Using MACE-MPA-0 in MACE, the maximum zone-centre phonon frequency without LO shift of AlCuO2 (P6_3/mmc) is calculated at several values of the biaxial strain in the (10-10) plane until it comes to 736 cm⁻¹, within 3 cm⁻¹. The available settings are -0.8, 0, +0.8 and +1.6 %. Runs at other values are not possible.

Starting at −0.8 %, the value comes out as 778 cm⁻¹.

Next run: 0 %, which gives 757 cm⁻¹. It was chosen because the first run used a setting at one end of the range and gave too high a value, so all remaining candidates lie on one side.

The linear estimate from the last two runs is about +0.80 %. The nearest setting that can be used is +0.8 %. It gives 736 cm⁻¹.

With this, the target 736 cm⁻¹ is met within the tolerance. The search is complete.